Finding the biaxial strain in the (001) plane that gives AlBN2 (Pca2_1) a target volume per atom

For AlBN2 (Pca2_1), the biaxial strain in the (001) plane giving a volume per atom of 7.534 Å³ within 0.030 Å³ is sought through PBEsol calculations in VASP. Runs are available at -3, -1.5, 0, +1.5 and +3 % and at no intermediate values.

At 0 %, the initial calculation yields 7.829 Å³. Because stretching a crystal usually gives it more volume, a result that is too high points to -1.5 % as the next setting. This run gives 7.689 Å³.

The linear estimate from the last two runs is about -3.2 %. At -3 %, nearest to it, the result is 7.543 Å³. The result agrees with the target of 7.534 Å³ within the tolerance, and the search is complete.